## Searching among crystals of space group P-3m1 that contain tellurium for a given density

Calculations with optB88-vdW, carried out in SIESTA for one candidate after another, are used to find which of 8 crystals of space group P-3m1 that contain tellurium has a density of 5.285 g/cm³ within 0.030 g/cm³.

The following table gives the mean atomic mass, known already, for all candidates.

```
candidate  mean atomic mass (u)
GeSb4Te7                 121.07
Ga2Ge2Te5                102.52
Sc4GeTe7                  95.47
Sc2Ge2Te5                 97.02
CrTe2                    102.40
GeBi4Te7                 150.15
Sb2Te3                   125.26
ZnCdTe2                  108.25
```

Among crystals of space group P-3m1 that contain tellurium, a higher mean atomic mass has mostly gone together with a higher density in earlier results, and the search makes use of this.

We begin with Ga2Ge2Te5, which gives 6.012 g/cm³. The result lies above the target. The next candidate therefore has a lower mean atomic mass, namely Sc4GeTe7 at 95.47 u, and gives 5.297 g/cm³. That matches the target of 5.285 g/cm³ within the tolerance, so this is the crystal that was looked for.